Using MACE-MPA-0+D3(BJ) in MACE, I calculate the change in volume per atom of 14 point defects in crystals that contain molybdenum one by one until one comes to 1.228 %, within 0.100 %. Before starting, I list the distance to the site's neighbours of the candidates, which earlier calculations have already provided.

| candidate | crystal structure | defect | mean distance to neighbours (Å) |
|---|---|---|---|
| Mo2SeS3 | P-3m1 | Bi-doped, cell of 36 atoms | 2.8512 |
| WMoSe2S2 | P-6m2 | Sb-doped, cell of 24 atoms | 2.5916 |
| WMoTeSe3 | P3m1 | Nb-doped, cell of 24 atoms | 2.6702 |
| Mo4Se7S | R3m | I-doped, cell of 24 atoms | 2.7464 |
| Mo2SBr2 | Cmcm | Cl-doped, cell of 30 atoms | 2.5176 |
| MoSeS | R3m | 8.33% Cl | 2.5155 |
| WMoTe2S2 | P3m1 | As-doped, cell of 24 atoms | 2.5816 |
| Mo2TeS3 | P3m1 | Nb-doped, cell of 24 atoms | 2.4580 |
| WMo3Se2S6 | P3m1 | P-doped, cell of 36 atoms | 2.3927 |
| Mo2TeSe3 | P-6m2 | Br-doped, cell of 36 atoms | 2.6324 |
| MoS2 | R3m | Sb-doped, cell of 48 atoms | 2.7557 |
| WMoSe4 | P-3m1 | 12.5% Bi | 2.9145 |
| WMo3Se3S5 | Pm | Cl-doped, cell of 24 atoms | 2.5245 |
| W3MoTe4Se4 | P3m1 | P-doped, cell of 36 atoms | 2.4105 |

Among point defects in crystals that contain molybdenum, earlier results show that a larger distance to the site's neighbours mostly comes with a larger change in volume per atom. So I use the distance to the site's neighbours to decide which candidate to try. I begin the search with I-doped Mo4Se7S and obtain 3.628 %. Since the value is too high, I move to Nb-doped Mo2TeS3, whose distance to the site's neighbours is smaller at 2.4580 Å. The result is -0.087 %. From a linear estimate through the last two results, I expect the target near a distance to the site's neighbours of 2.5601 Å. The closest remaining candidate is As-doped WMoTe2S2, at 2.5816 Å. It yields -1.511 %. Against the rule of thumb, As-doped WMoTe2S2 takes me further from the target. The distance to the site's neighbours alone does not decide the result, and I go on. Since the value is too low, I move to Br-doped Mo2TeSe3, whose distance to the site's neighbours is larger at 2.6324 Å. The result is -0.275 %. A straight line through the last two results puts the target at a distance to the site's neighbours of about 2.6942 Å. Of the candidates left, Nb-doped WMoTeSe3 comes nearest (2.6702 Å), and it gives 1.218 %. It matches the target of 1.228 % within the tolerance, so this is the crystal I was looking for.